Using PET-MAD-S 1.6 in UPET, candidates from 9 point defects in crystals that contain oxygen are calculated one after another to find a change in volume per atom of 5.0 %, within 0.3 %.

Earlier calculations give the distance to the site's neighbours of each candidate, as listed below.

```
candidate  crystal structure                                         defect  mean distance to neighbours (Å)
KBe2BO3F2                R32                     Rb-doped, cell of 36 atoms                             2.83
MgZn4O5                I-4m2                                       12.5% Al                             1.80
BaMoO3                  Cmmm  25% Sc, +2% biaxial strain in the (110) plane                             2.11
Ag3AsO4                P-43n                     Si-doped, cell of 32 atoms                             1.65
Li3Ti4O8                C2/m                                         25% Hf                             2.09
LaTaO4                Cmc2_1                                       6.25% Se                             2.55
BaRuO3                  R-3m                     In-doped, cell of 30 atoms                             2.15
BaSnO3      cubic perovskite                     Al-doped, cell of 40 atoms                             1.99
Ti4O5                   I4/m                     Cd-doped, cell of 36 atoms                             2.23
```

Earlier results for point defects in crystals that contain oxygen show that those with a larger distance to the site's neighbours mostly have a larger change in volume per atom, and this guides the choice.

For In-doped BaRuO3, the first candidate, the change in volume per atom comes out as 2.9 %.

Since the result is below the target, the next candidate has a larger distance to the site's neighbours. The choice is LaTaO4 with 6.25% Se (2.55 Å), which gives 5.2 %.

Here the search stops, since this crystal meets the target within the tolerance.